This section shows how the share of Al replaced by Ga needed for a mean nearest-neighbour distance of 2.390 Å in Al2AsP (R3m) can be found by calculation. We accept a deviation of 0.001 Å and use r2SCAN+rVV10 in the unnamed plane-wave code. It should be kept in mind that runs are possible at 0, 25, 50, 75 and 100 % and at no other settings.

A first calculation is made at 25 %. The result is 2.388 Å. So far the result is too low. To find out which direction raises it, we try 0 % and obtain 2.390 Å. This is within the tolerance of the target, so the search ends here after two runs.